### Selection of crystals that contain gallium with a given band gap

The aim is to find, among 14 crystals that contain gallium, one with a band gap of 2.68 eV within 0.10 eV. Candidates are calculated one after the other with LDA in CP2K 2026.2. The geometries were taken from an earlier relaxation with r2SCAN. Each candidate's mean atomic mass is known beforehand and is given here.

| candidate | structure | mean atomic mass (u) |
|---|---|---|
| Ga2SbP | P-4m2 | 73.05 |
| AlGa4Co5 | P4/mmm | 60.05 |
| Ga6O | R-3m | 62.05 |
| AlGa3SbAs3 | Pmm2 | 72.83 |
| Al5GaN6 | P31m | 24.06 |
| Al2Ga2SbAs3 | Pmm2 | 67.49 |
| ScGa3O6 | Cm | 35.01 |
| GaIn5P6 | P3m1 | 69.14 |
| GaIn5P6 | P-4m2 | 69.14 |
| YSc8Ga2BiN12 | C2/m | 40.21 |
| Ga4CdAs4S | R3m | 72.30 |
| Al3Ga3In2N8 | Pm | 39.49 |
| AlGaInSb2As | C222 | 88.33 |
| AlGa2InAs4 | Cm | 72.62 |

The choice is guided by earlier results for crystals that contain gallium, in which a higher mean atomic mass mostly coincides with a smaller band gap.

The search begins with AlGa2InAs4. Its band gap is 0.20 eV.

Being below the target, this calls for a lower mean atomic mass. ScGa3O6, at 35.01 u, gives 2.66 eV.

This result lies within the tolerance, so this crystal is the one looked for.